Which of 9 phosphorus-doped crystals has a substitution energy of 3.0 eV, within a tolerance of 0.1 eV? To answer this, the substitution energy of individual candidates is calculated in turn with MACE-MPA-0 in MACE. Previous calculations have established the change in volume per atom of each candidate. The table below presents these values.

| candidate | crystal structure | defect | change in volume (%) |
|---|---|---|---|
| Ti6CN5 | C2/m | P-doped, cell of 24 atoms | 4.40 |
| AlGa3In2N6 | P3m1 | P-doped, cell of 48 atoms | 2.98 |
| Si5Ge3 | Pm | P-doped, cell of 32 atoms | -0.80 |
| AlIn5As6 | Cm | P-doped, cell of 24 atoms | -1.01 |
| MoSi3C4 | P3m1 | P-doped, cell of 32 atoms | 2.75 |
| Al2CdS4 | spinel | P-doped, cell of 28 atoms | 0.46 |
| AlGa4Sb5 | Cm | P-doped, cell of 30 atoms | -2.46 |
| MnCN2 | R-3m | P-doped, cell of 32 atoms | 2.81 |
| Hf2S | P6_3/mmc | P-doped, cell of 24 atoms | 0.27 |

For phosphorus-doped crystals, previous results suggest that the change in volume per atom and the substitution energy tend to rise together: those with a larger change in volume per atom mostly have a higher substitution energy. This serves as a guide in the present search.

Starting with P-doped Hf2S, the calculated substitution energy is 0.7 eV. This value is too low, so a crystal with a larger change in volume per atom is considered next: P-doped Ti6CN5, whose change in volume per atom is 4.40 %. It gives 3.0 eV. The deviation from the target lies within the tolerance. This crystal is accordingly the one sought, found after two runs.